# Which of the crystals of four elements has the desired mean nearest-neighbour distance?

We search among 12 crystals of four elements for one whose mean nearest-neighbour distance equals 2.003 Å to within 0.040 Å. Each candidate is calculated in turn, using r2SCAN in VASP. The mean atomic mass is already known for every candidate, and the table below lists it.

| candidate | structure | mean atomic mass (u) |
|---|---|---|
| Ba2AuSbS4 | Pmmm | 90 |
| Y2TaAs3O | Immm | 86 |
| Ba3SrNi4O8 | Imm2 | 54 |
| LiLaCdAs2 | Pmmm | 82 |
| Cs2V2I3Br3 | P-3m1 | 99 |
| Hf2SiPbO8 | Pm | 60 |
| Ti2NbWO8 | Immm | 42 |
| Al6GaSbAs6 | Cm | 57 |
| Al2In3AsN4 | R3m | 53 |
| Sn3PbSe2S2 | P4/mmm | 98 |
| YSc2AlO6 | R3 | 30 |
| Zr2HfTiN2 | Pm | 73 |

Earlier results for crystals of four elements show that those with a higher mean atomic mass mostly have a larger mean nearest-neighbour distance as well. This trend guides the choice of which candidate to try next.

1. The search begins with LiLaCdAs2, which yields 2.829 Å.
2. That result is too high, so a crystal with a lower mean atomic mass comes next: Ti2NbWO8, whose mean atomic mass is 42 u. It gives 1.975 Å.

This crystal is therefore the one the search was looking for.